### Screening aluminium vacancies in crystals that contain phosphorus for a target defect formation energy

PET-OMat-S calculations in UPET, one candidate at a time, seek a defect formation energy of 4.7 eV (within 0.1 eV) among 9 aluminium vacancies in crystals that contain phosphorus. The table lists the maximum shift of a host atom of each candidate, as obtained in earlier calculations.

| candidate | crystal structure | defect | max. shift of a host atom (Å) |
|---|---|---|---|
| Al4GaP5 | I-4 | Al vacancy, cell of 29 atoms | 0.08 |
| Al4InAs2P3 | R3m | Al vacancy (site 1 of 4), cell of 39 atoms | 0.35 |
| Al2In3As3P2 | R3m | Al vacancy (site 2 of 2), cell of 29 atoms | 0.31 |
| Al6Sb2As3P | Cm | Al vacancy (site 2 of 6), cell of 35 atoms | 0.73 |
| AlGa2P3 | P3m1 | Al vacancy, cell of 23 atoms | 0.18 |
| AlIn2SbP2 | Imm2 | Al vacancy, cell of 29 atoms | 0.54 |
| AlGa3P2N2 | Cm | Al vacancy, cell of 31 atoms | 0.58 |
| Al3As2P | Cm | Al vacancy (site 4 of 6), cell of 35 atoms | 0.19 |
| Al8AsP7 | Pmm2 | Al vacancy (site 5 of 6), cell of 31 atoms | 0.87 |

For aluminium vacancies in crystals that contain phosphorus, earlier results link a larger maximum shift of a host atom mostly to a lower defect formation energy. The search uses this to choose candidates.

Starting with the Al vacancy in Al6Sb2As3P gives 3.4 eV. The result is too low, so the Al vacancy in Al2In3As3P2 follows, with a smaller maximum shift of a host atom of 0.31 Å. It yields 3.9 eV. To bring the value up, the Al vacancy in Al4GaP5 with a smaller maximum shift of a host atom (0.08 Å) is calculated next: 5.2 eV. The last two results, joined by a straight line, reach the target at a maximum shift of a host atom of about 0.17 Å. Of the remaining crystals, the Al vacancy in AlGa2P3 with 0.18 Å is closest. It gives 4.7 eV. The result is within the tolerance, and this crystal is the one sought.